Biaxial strain in the (0001) plane needed for a chosen density in AlCuO2 (P6_3/mmc)

For AlCuO2 (P6_3/mmc), I need the biaxial strain in the (0001) plane that brings the density to 5.028 g/cm³, within 0.020 g/cm³. The runs use r2SCAN in the unnamed plane-wave code. I have no settings other than -1.2, 0, +1.2 and +2.4 % to work with.

I start at 0 %. It gives 5.140 g/cm³. I need to correct a value that is too high. Given that stretching a crystal usually lowers its density, the setting to try is +1.2 %. It yields 5.037 g/cm³. This result is within the tolerance, so no further runs are needed.